Candidates: 13 crystals that contain titanium. Wanted: a Young's modulus of 176 GPa, tolerance 8 GPa. The Young's modulus is computed candidate by candidate with MACE-MPA-0 in MACE.

Table of volumes per atom, one per candidate, from earlier calculations:

| candidate | structure | volume per atom (Å³) |
|---|---|---|
| HfTiNbN3 | Cmmm | 10.833 |
| TiTaSi3Ge | C2 | 14.786 |
| TiNb2GeC4 | P3m1 | 13.135 |
| TiNbSi2Ge2 | C2 | 15.300 |
| TiTaGe2 | Immm | 16.512 |
| TiAlMoC | P6_3mc | 13.354 |
| Ti4In2NO | P-3m1 | 14.534 |
| TiTaN2 | P-6 | 10.730 |
| Ca2ZrTiO6 | P4/mmm | 13.068 |
| TiNbO4 | Pmn2_1 | 11.504 |
| Hf5Ti3N8 | C2/m | 10.977 |
| SrTiNi2Sb2 | R3m | 21.686 |
| Ti3Co3SiGe2 | P-62m | 13.491 |

Earlier results for crystals that contain titanium show a trend. Those with a larger volume per atom mostly have a lower Young's modulus. This guides the choice of the next candidate.

1. First: Ti3Co3SiGe2. Result: 189 GPa.
2. That is too high. Next comes a crystal with a larger volume per atom: Ti4In2NO, at 14.534 Å³. It gives 178 GPa.

Done. Ti4In2NO, with 178 GPa. Total: two runs.